This section determines which biaxial strain in the (001) plane brings the volume per atom of TaNb4N5 (Amm2) to 10.77 Å³ within 0.02 Å³, using PBEsol in VASP. Calculations are available only at 0, +0.75, +1.5 and +2.25 %.

Beginning at +1.5 %, the calculation returns 10.88 Å³. So far the value is too high. It is known that stretching a crystal usually gives it more volume. The next run accordingly used 0 % and obtained 10.65 Å³.

A straight line through the previous two results crosses the target at about +0.78 %. Taking the nearest available setting, +0.75 %, yields 10.76 Å³. With this result inside the tolerance, the search is complete.